We search 11 crystals that contain boron for a bulk modulus of 86 GPa. The tolerance is 10 GPa. Candidates are calculated one at a time with rev-vdW-DF2 in VASP. For each candidate, earlier calculations provide the formation energy. These values are collected below.

```
candidate,structure,formation energy (eV/atom)
Ga5BN6,P-62m,-0.3017
GaBAsN,Amm2,-0.2523
BN,P6_3/mmc,-1.3652
B3AsN2,Cm,-0.4984
BN,P-6m2,-1.3676
B4PN3,P-6m2,-0.3124
BSb,P-6m2,0.8770
GaB5N6,P-62m,-1.0254
B3SbN2,P31m,-0.2499
BN,rock salt,0.3727
BN,zinc blende,-1.3727
```

Among crystals that contain boron, a higher formation energy mostly goes with a lower bulk modulus. Earlier results show this. It guides which candidate to try next.

Starting with B3SbN2, we obtain 39 GPa.

The result is too low. B3AsN2 has a lower formation energy, namely -0.4984 eV/atom. It comes out at 139 GPa.

Drawing a straight line through the last two results gives about -0.3667 eV/atom for the formation energy. Of those left, B4PN3 (-0.3124 eV/atom) is nearest: 108 GPa.

The linear estimate from the last two results is a formation energy of about -0.1804 eV/atom. Among the remaining candidates, GaBAsN is nearest, with -0.2523 eV/atom. The result is 85 GPa.

The target was 86 GPa. This crystal meets it, so the search stops here.